# Finding the share of Cd replaced by Zn at which CdO (rock salt) reaches a target lattice parameter a

The question is at which share of Cd replaced by Zn the lattice parameter a of CdO (rock salt) reaches 4.46 Å, within 0.02 Å. We answer it with PBE calculations in Quantum ESPRESSO. The settings we can actually compute are 0, 25, 50, 75 and 100 %, and no others.

The first calculation is at 0 %, and it gives 4.76 Å. The first run used an end of the available range and gave a value above the target. Only settings on one side remain, so 50 % is run next. It gives 4.58 Å. Drawing a line through the last two points puts the target near 83 %. We take 75 %, the closest option, and get 4.47 Å. This is close enough to 4.46 Å, within the tolerance. The search ends after three runs.